We want to know the biaxial strain in the (001) plane for which the band gap of ScAl2GaN4 (Pm) comes to 2.89 eV within 0.02 eV. Calculations with LDA, carried out in SIESTA, will tell us. The structures entering these calculations come from an earlier relaxation with PBE. Keep in mind that runs are available only at -1.6, -0.8, 0, +0.8 and +1.6 %, so the answer has to be one of these values.

We begin with a run at 0 %, which gives 3.15 eV. Because the result is too high and a single run says nothing about the direction, we add a run at +0.8 %. The result is 3.03 eV. Fitting a straight line through the last two runs, we expect the target at about +1.73 %, so the next run is at +1.6 %, the nearest possible setting. It gives 2.90 eV. This lies within the tolerance of the target, so the search ends here.